Formation energy of crystals that contain ruthenium: search for a target value

The aim is a crystal among 9 crystals that contain ruthenium whose formation energy is −0.4656 eV/atom, within 0.0400 eV/atom. The formation energy is obtained with revPBE in SIESTA 5.4.2 for one candidate after another. The following values of mean nearest-neighbour distance come from earlier calculations on the candidates.

\begin{tabular}{lr}
\hline
candidate & mean nearest-neighbour distance (Å) \\
\hline
TaNbRu2 (P4/mmm) & 2.74 \\
Al8PtRh2Ru (C2/m) & 2.55 \\
Ni7RuSi4 (P-3m1) & 2.36 \\
Ru4Si3Ge (R3) & 2.43 \\
CuRu2 (P4/mmm) & 2.51 \\
AlRuBi2O6 (P4/mmm) & 2.09 \\
ScZn2Ru (Heusler) & 2.74 \\
Ca2NbRuO6 (I4/m) & 2.10 \\
YRu3Si2 (P6/mmm) & 2.57 \\
\hline
\end{tabular}

Among crystals that contain ruthenium, a larger mean nearest-neighbour distance has mostly gone with a higher formation energy in earlier results. The search uses this to pick the next candidate.

For AlRuBi2O6, the first candidate, the formation energy comes out as −1.2309 eV/atom. With the value too low, the next candidate is Ni7RuSi4, with a larger mean nearest-neighbour distance (2.36 Å). It yields −0.4550 eV/atom. This is the crystal sought. The search took two runs.